For Al3Pd5 (Pbam), I searched for the biaxial strain in the (010) plane that sets its strain normal to the plane to -3.0 %, within 0.3 %, using PBEsol in VASP. I could only run the calculations at -3, -1.5, +1.5 and +3 %, so the answer has to come from those settings.

I began with +1.5 %, which gives -1.4 %. So far the value was too high. It is well established that a crystal that is stretched in a plane usually gets thinner across it, so the next setting to try was +3 %, and it gave -2.9 %. That result lies within the tolerance, so two runs were all it took.